# Finding the biaxial strain in its plane that gives SiSnSe3S (single layer) a target film height

At which biaxial strain in its plane does the film height of SiSnSe3S (single layer) come to 3.067 Å, within 0.006 Å? To answer this, MACE-MPA-0 calculations are run in MACE 0.3.16 at several settings. Calculations are possible at -1.2, 0, +1.2 and +2.4 %. Settings in between these values are not covered.

At 0 %, the first calculation gives 3.104 Å. The value so far is too high, but one run gives no direction. A second run at +2.4 % gives 3.030 Å. A linear estimate from the last two results places the target near +1.2 %. The next run is therefore at +1.2 %, the closest setting available, and it gives 3.067 Å. This value matches 3.067 Å within the tolerance, which ends the search.

For reference, the following table gives each run in sequence, as it was performed.

<table>
<tr><th>strain (%)</th><th>height (Å)</th></tr>
<tr><td>0</td><td>3.104</td></tr>
<tr><td>2.4</td><td>3.030</td></tr>
<tr><td>1.2</td><td>3.067</td></tr>
</table>